The task was to determine the biaxial strain in the (110) plane that brings the mean nearest-neighbour distance of InAs (zinc blende) to 2.686 Å within 0.001 Å. I used SevenNet-l3i5 in SevenNet for this. Runs are possible only at the following settings: 0, +1, +2 and +3 %.

A first run at 0 % gave a value of 2.681 Å. It is known that stretching a crystal usually moves its atoms apart. As the value was too low, the next run used +1 %, and the result was 2.685 Å. With this result the target is met within the tolerance, after two runs.